At which biaxial strain in the (110) plane does the minimum direct gap of Zr3HfO8 (P-42m) come to 4.09 eV, within 0.01 eV? This was determined from PBEsol calculations in VASP. It should be kept in mind that calculations are possible at -3, -2, -1 and 0 % and at no other settings.

The first run, at 0 %, gives 4.19 eV.

The first run was made at an extreme of the available settings, and its result was too high. Only settings on one side therefore remain, so -2 % was tried next. This gave 4.05 eV.

From a straight line through the two most recent results, the target should be met near -1.4 %. The run was made at -1 %, the nearest possible setting, giving 4.11 eV.

The closest result is 4.11 eV, obtained with -1 %, and it is still outside the tolerance. The target of 4.09 eV lies between the results for -2 % and -1 %, which are neighbouring settings, so no further setting can be tried. Linear interpolation gives about -1.3 % as the point where the target would be reached.